### Selection from crystals that contain tantalum by formation energy

Using PET-MAD-S 1.6 in UPET 0.3.1, we calculate the formation energy of 12 crystals that contain tantalum in sequence until one reaches -0.414 eV/atom within 0.040 eV/atom.

Previous calculations provide the following values of mean nearest-neighbour distance for the candidates:

```
candidate          mean nearest-neighbour distance (Å)
TaNbC2 (Imma)                                    2.229
TaAlRu (Amm2)                                    2.613
BaLu2Ta (P-6m2)                                  3.145
ScTaC2 (P6_3/mmc)                                2.250
Hf3TaSiGe (Aem2)                                 2.695
Ta3W2C5 (Immm)                                   2.196
Ta4WMoC2N4 (Cm)                                  2.074
Ta5AlC6 (Pmmm)                                   2.195
Ti2TaNbN4 (P2/m)                                 2.133
TaNb4C2N3 (Pm)                                   2.236
ZrTaB2 (R-3m)                                    2.350
TaMo5 (P4/mmm)                                   2.739
```

Among crystals that contain tantalum, previous calculations indicate that those with a larger mean nearest-neighbour distance tend to have a higher formation energy. The search uses this trend.

First, Ta4WMoC2N4 is calculated, yielding -0.720 eV/atom. Too low: the next candidate needs a larger mean nearest-neighbour distance. ScTaC2, at 2.250 Å, yields -0.706 eV/atom. This is too low, so a crystal with a larger mean nearest-neighbour distance follows: ZrTaB2, with 2.350 Å. It gives -0.547 eV/atom. To raise the result, the search moves to a larger mean nearest-neighbour distance with TaAlRu (2.613 Å), which gives -0.402 eV/atom. With the target of -0.414 eV/atom met, this crystal is the one sought, found after four runs.